Objective: find the strain along [001] under uniaxial stress at which the mean nearest-neighbour distance of Cu3Sn (Pmmn) reaches 2.5917 Å, within 0.0005 Å. Method: PET-OMAD-S calculations in UPET. Calculations can be carried out for -3, -2, -1 and 0 % only, and at no other setting.

Run 1 at -3 %: 2.5835 Å. Stretching a crystal usually moves its atoms apart. With the value too low, this points to -2 % as the next setting. Result: 2.5895 Å. The result moved toward the target but did not reach it, so the search continues to 0 %, which gives 2.5943 Å. The last two runs, joined by a straight line, give an estimate of about -1.1 %. The next run is at -1 %, the nearest setting available, and gives 2.5917 Å. The result meets the target of 2.5917 Å within tolerance. The search ends after four runs.